### Adjusting biaxial strain in the (0001) plane to reach a target mean nearest-neighbour distance for MgVCu2O4 (P-6m2)

Using PET-OMAD-S in UPET, I search for the biaxial strain in the (0001) plane that gives MgVCu2O4 (P-6m2) a mean nearest-neighbour distance of 1.9199 Å, with a tolerance of 0.0007 Å. The workflow only runs at a fixed set of settings, so I can choose among -1.5, -1, -0.5 and 0 % and no other values.

The first run, at 0 %, gives 1.9239 Å. The value so far is too high. Since stretching a crystal usually moves its atoms apart, I moved to -0.5 %, which gave 1.9200 Å. The value is within the tolerance, which completes the search in two runs.